Calculations with GFN1-xTB in tblite are used to determine the strain along [0001] under uniaxial stress at which GaIn3P4 (R3m) reaches a volume per atom of 25.665 Å³, allowing a deviation of 0.020 Å³. Calculations are available only at -1.5, 0, +1.5 and +3 %, so the answer can be given only in terms of these settings.

The first setting tried is +1.5 %, which gives 25.483 Å³.

The present value is too low. Given that stretching a crystal usually gives it more volume, the appropriate step is towards +3 %, and the run at that setting returned 25.653 Å³. Since this agrees with the target of 25.665 Å³ within the tolerance, no further runs are needed.